**Search among crystals of space group R3m for a target effective electron mass**

Calculations with PBE in Quantum ESPRESSO were made, one candidate at a time, to find which of 17 crystals of space group R3m had an effective electron mass of 0.19 mₑ within 0.02 mₑ.

Each candidate's minimum direct gap, known from previous calculations, is shown in the table below.

```
candidate   minimum direct gap (eV)
MgCd3SeS3                     0.948
Cd5Se4S                       0.511
Al4InSb5                      0.627
Mg2Zn5CdS8                    1.696
ScInN2                        1.265
AlIn3As2P2                    0.304
Mg5SeS4                       2.655
Ge3PbSe3S                     0.455
Ca2MgZn2O5                    1.493
KLiTa2O6                      2.700
Ti2NiPtSn2                    0.988
Al2GaB2N5                     3.390
Zn5Te4S                       0.500
ZnCd3Te3Se                    0.349
Al4GaAs5                      1.117
YAlN2                         2.392
Al8P7N                        0.766
```

Among crystals of space group R3m, earlier results had shown that the effective electron mass was mostly larger where the minimum direct gap was larger. The candidates were picked with this in mind.

1. The calculation for MgCd3SeS3, taken first, gave 0.13 mₑ.
2. Since the value fell short of the target, Al4GaAs5, with its larger minimum direct gap of 1.117 eV, was taken next, giving 0.08 mₑ.
3. Against the rule of thumb, Al4GaAs5 took the result further from the target. The minimum direct gap was clearly not the only factor, and the search continued. Since the value fell short of the target, Ca2MgZn2O5, with its larger minimum direct gap of 1.493 eV, was taken next, giving 0.31 mₑ.
4. Drawing a straight line through the last two results gave a minimum direct gap of about 1.297 eV. ScInN2, at 1.265 eV, was closest among those left and gave 0.20 mₑ.

The crystal sought had been found, after four runs.